I look among 11 crystals of three elements for one with a density of 6.55 g/cm³, within 0.30 g/cm³. Each candidate is calculated separately with PET-OMAD-S in UPET.

I list the known mean atomic mass for each candidate here.

```
candidate,mean atomic mass (u)
LiTiO2 (R-3m),21.7
ZnCo3Si5 (P3m1),42.5
Sc5BN6 (P3m1),26.6
GaIn3Pt2 (P-4m2),134.1
ScIn2N3 (P3m1),52.8
MgPbSe2 (P3m1),97.4
GeSnO4 (P-42_1m),42.6
Ti8CN3 (C222),36.4
Ti6C5N (C2/m),30.1
Y5Ni2Bi (I4/mcm),96.4
AgAu2Pt3 (Amm2),181.2
```

Among crystals of three elements, earlier results show that a higher mean atomic mass mostly comes with a higher density. So I use the mean atomic mass to decide which candidate to try. Starting with ZnCo3Si5, I find 5.51 g/cm³. I need a higher value, so I go to a crystal with a higher mean atomic mass. For ScIn2N3, with 52.8 u, I get 5.82 g/cm³. Since the value is too low, I move to Y5Ni2Bi, whose mean atomic mass is higher at 96.4 u. The result is 6.61 g/cm³. The result for Y5Ni2Bi is 6.61 g/cm³, which meets the target. I stop here after three runs.